The aim is to identify the pressure for which the mean nearest-neighbour distance of CdF2 (fluorite) equals 2.274 Å to within 0.003 Å. This is addressed by calculations with VASP at the r2SCAN level. Runs can be carried out at 0, 4, 8 and 12 GPa and at no other settings.

The initial run is performed at 0 GPa and gives 2.340 Å. The last value was found to be too high. This points to the side of 8 GPa, because pressure usually brings the atoms closer together, and a value of 2.293 Å was obtained with that setting. A linear estimate from the last two runs places the target at about 11.2 GPa. The calculation is therefore performed at 12 GPa, the closest available setting, and yields 2.274 Å. This is within the tolerance of the target, 2.274 Å, and the search was ended after three runs.